Selection by mean nearest-neighbour distance among crystals of space group I-4m2

This entry records a search among 10 crystals of space group I-4m2 for one with a mean nearest-neighbour distance of 3.0475 Å, to within 0.0300 Å. Candidates are calculated one after another using MACE-MPA-0 in MACE 0.3.16. The candidates and their known values of the mean atomic mass are listed below.

| candidate | mean atomic mass (u) |
|---|---|
| SnSb2Te4 | 124.7 |
| Zn3Se2S | 64.4 |
| MnCuSb | 80.1 |
| MnCoSb | 78.5 |
| Ge4Pb | 99.5 |
| Ga2InAsN2 | 59.5 |
| ZrHfSe4 | 97.6 |
| RuWN | 99.6 |
| MnMoB2 | 43.1 |
| HfTiO4 | 48.4 |

Previous results for crystals of space group I-4m2 point to a common tendency, namely that a higher mean atomic mass mostly accompanies a larger mean nearest-neighbour distance. This informs the choice.

1. Starting with Zn3Se2S, the result was 2.4324 Å.
2. Too low. Following the rule of thumb, RuWN was chosen next for its higher mean atomic mass of 99.6 u, and it gave 2.0563 Å.
3. For RuWN, the result moved in the wrong direction. This shows that the mean atomic mass is not all that matters. The search continues with the remaining candidates. As the value is too low, the search moved to a higher mean atomic mass, choosing SnSb2Te4 (124.7 u). The calculation gave 3.0534 Å.

The result matches the target of 3.0475 Å, so this is the crystal that was looked for. The search took three runs.